Calculations with PBEsol in the unnamed plane-wave code are used to identify which of 11 crystals of space group P6/mmm has a longitudinal speed of sound of 3.8 km/s, within 0.2 km/s. The candidates are treated one at a time.

Earlier calculations provide the mean nearest-neighbour distance for each candidate, as given in the following table.

| candidate | mean nearest-neighbour distance (Å) |
|---|---|
| ThCu2 | 2.6802 |
| CdRe3Ge2 | 2.6184 |
| SrGa2Ir3 | 2.6435 |
| IrSn | 2.7200 |
| TaB2 | 1.9953 |
| LaCu2 | 2.6776 |
| VB2 | 1.9069 |
| NbB2 | 2.0007 |
| Cu2Mo | 2.4409 |
| Mn3Ge2Sn | 2.4933 |
| ThLaIr6B4 | 2.3889 |

Among crystals of space group P6/mmm, a larger mean nearest-neighbour distance has mostly gone with a lower longitudinal speed of sound in earlier results, and the search makes use of this.

1. The first crystal calculated is CdRe3Ge2, with the result 5.0 km/s.
2. Since the value is too high, a candidate with a larger mean nearest-neighbour distance follows, namely ThCu2 with 2.6802 Å. The calculation gives 3.8 km/s.

The result matches the target of 3.8 km/s, so this is the crystal that was looked for.